Among 11 films with (010) faces, the one with an electron affinity of 3.9 eV, within 0.1 eV, is sought. The electron affinity is calculated for one candidate at a time, with PW91 in VASP 6.6.1. Relaxation of the structures was done beforehand, with PBE. Earlier work provides band gap for each candidate, as listed in the following table.

| candidate | crystal structure | film | band gap (eV) |
|---|---|---|---|
| Ag2O3(010) | Fdd2 | 9.7 Å | 0.2 |
| ZnAs(010) | Pbca | 7.3 Å | 1.1 |
| Mg2ZnSi3N6(010) | Cm | 9.2 Å | 1.4 |
| Al3SbAs2(010) | Imm2 | 12.5 Å | 0.6 |
| Pb3TeSe2(010) | C2/m | 20.2 Å | 0.4 |
| Ba2LaNbO6(010) | C2/m | 6.1 Å | 2.2 |
| CsPbBr3(010) | Pnma | 9.3 Å | 3.3 |
| MgHf2O5(010) | Cmcm | 10.3 Å | 3.5 |
| CuBiTeSe(010) | Pmc2_1 | 4.4 Å | 0.8 |
| GeSe2(010) | Fdd2 | 16.1 Å | 1.0 |
| TaNO(010) | P2_1/c | 10.1 Å | 0.7 |

Earlier results are available for films with (010) faces. They show that those with a larger band gap mostly have a smaller electron affinity, and the candidates are chosen accordingly.

The first candidate is GeSe2(010). Its electron affinity comes out as 4.7 eV. This is too high. So a crystal with a larger band gap is taken next: Mg2ZnSi3N6(010), with 1.4 eV. It gives 3.4 eV. The target is placed at a band gap of about 1.2 eV by a straight line. The nearest candidate left is ZnAs(010), with 1.1 eV. It gives 3.9 eV. This is the crystal that was looked for, and the search ends.